### Finding the share of As replaced by P that gives GaAs (zinc blende) a chosen volume per atom

The aim here is to find the share of As replaced by P at which the volume per atom of GaAs (zinc blende) reaches 20.3 Å³, to within 0.1 Å³. This was done with calculations using PBE+D3(BJ) in CP2K. It should be said that runs could only be carried out at 0, 25, 50, 75 and 100 %, and no intermediate settings were considered.

A first run was made at 50 %, and the result is 21.6 Å³. This is too high. One result is not enough to tell which way to move, so a second run was done at 100 %, and it gives 20.3 Å³. This is within the tolerance: 100 % gives 20.3 Å³, so two runs were enough to reach 20.3 Å³.